Out of 9 crystals that contain palladium, which one has a Debye temperature of 127 K (within 10 K)? To find out, we calculated the Debye temperature for the candidates one after the other, using PET-OMat-S in UPET. For each candidate, the volume per atom is known from previous calculations:

```
candidate           volume per atom (Å³)
AgPd3Sn (R3m)                      17.67
V4Pd5Pt3 (C2)                      14.54
Ni3Pd (Cu3Au type)                 12.00
Pd5Pb3 (Pbam)                      19.52
Mn2Fe3Pd7 (Fmmm)                   14.55
PdRu (P4/mmm)                      14.43
Ti2ZnPd (P4mm)                     15.68
Zr2TiPdSi4 (Pm)                    16.33
Co3Pd2RuSi3 (Amm2)                 12.51
```

Earlier results for crystals that contain palladium show that those with a larger volume per atom mostly have a lower Debye temperature. We used this to guide which candidate to try. We started with PdRu, which gives 423 K. The result is too high. Pd5Pb3, with a volume per atom of 19.52 Å³, is a candidate with a larger volume per atom, and it gives 131 K. This crystal fits the target of 127 K, and the search ends after two runs.